The goal is a band gap of 2.318 eV, within 0.020 eV, for ZrSi3GeSnN8 (R3m). The setting to adjust is the strain along [0001] under uniaxial stress, and each run uses GLLB-SC in GPAW 26.7.0. Structures were not relaxed with the method used here but earlier, with r2SCAN. The settings that can be run are -1.2, 0, +1.2 and +2.4 %, and nothing in between.

We start at 0 % and obtain 2.175 eV.

At this point the result is too low, but one run cannot show the direction. A second run at +2.4 % yields 1.896 eV.

From a linear estimate based on the last two runs, the target lies near -1.2 %. The closest setting we can use is -1.2 %, giving 2.309 eV.

The target of 2.318 eV is now met within the tolerance, and the search is complete.